Target for this series: a volume per atom of 30.42 Å³ for Bi3SbTe4S2 (Cm), within 0.20 Å³, by adjusting the share of Te replaced by Se. Calculations are done with rev-vdW-DF2 in VASP. Only the settings 0, 25, 50, 75 and 100 % were available for the calculations.

The series began at 50 %, with a result of 29.59 Å³. The value falls short of the target, and one run alone does not indicate the direction. A second run at 100 % gave 27.52 Å³. A straight line through the last two runs reaches the target at about 30 %. The nearest available setting, 25 %, gave 30.37 Å³. The result agrees with the target of 30.42 Å³ within the tolerance, so no further runs are needed. The search took three runs.